Which of these 13 films with (11-20) faces has a surface energy of 1.2 J/m², within 0.1 J/m²? To find out, we calculate the surface energy candidate by candidate, with PBEsol in GPAW 26.7.0. Before starting, it helps to recall the mean nearest-neighbour distance of the candidates, known from earlier calculations:

```
candidate,crystal structure,film,mean nearest-neighbour distance (Å)
MgGeN2(11-20),R-3m,5.9 Å,1.946
GaIn2Sb3(11-20),P3m1,4.5 Å,2.696
CdSnAs2(11-20),R-3m,8.0 Å,2.707
LuB2(11-20),P6/mmm,9.6 Å,2.026
GaBSb2(11-20),R3m,8.0 Å,2.344
Si3Ge2C(11-20),P3m1,7.3 Å,2.142
AuGe2SbTe5(11-20),P3m1,6.4 Å,2.716
Tl3AsSe3(11-20),R3m,9.7 Å,2.663
TaB2(11-20),P6/mmm,7.7 Å,1.975
Cu2AsCl(11-20),P3m1,10.0 Å,2.286
GeTe(11-20),R3m,4.2 Å,2.756
ScN(11-20),P6_3/mmc,9.2 Å,2.077
SiGe2Pb(11-20),R3m,4.2 Å,2.470
```

Among films with (11-20) faces, a larger mean nearest-neighbour distance has mostly gone together with a lower surface energy in earlier results. This helps us decide which candidate to try next. For Cu2AsCl(11-20), the first crystal we calculate, the surface energy is 0.1 J/m². That lies below the target, so we look for a smaller mean nearest-neighbour distance. The choice is MgGeN2(11-20), whose mean nearest-neighbour distance is 1.946 Å, and the result is 2.0 J/m². A linear estimate gives a mean nearest-neighbour distance of about 2.089 Å. Among the remaining candidates, ScN(11-20) comes closest at 2.077 Å. It gives 1.6 J/m². From a linear estimate based on the last two runs, the target should lie at a mean nearest-neighbour distance near 2.208 Å. The closest candidate left is Si3Ge2C(11-20), with 2.142 Å. Its result is 0.7 J/m². At this point the search has found no crystal that fits. The wanted mean nearest-neighbour distance should lie between 2.077 Å and 2.142 Å, as the results and the guiding rule indicate, and no candidate left to try lies in that range. Across four runs, the closest value was 1.6 J/m², for ScN(11-20).